### Which biaxial strain in the (001) plane gives Si2Ge3Sn5 (Cm) the right mean nearest-neighbour distance

Here we're looking for the biaxial strain in the (001) plane that gives Si2Ge3Sn5 (Cm) a mean nearest-neighbour distance of 2.601 Å, within 0.001 Å. The calculations are done with PET-OMat-S in UPET. Keep in mind that the choices are -0.5, 0, +0.5 and +1 %. We can't do a run at any other setting.

At 0 %, the result is 2.595 Å. The value so far is too low, and we know that stretching a crystal usually moves its atoms apart. That points us to +0.5 %, which gives 2.601 Å. That lands inside the tolerance around the target of 2.601 Å, so we stop.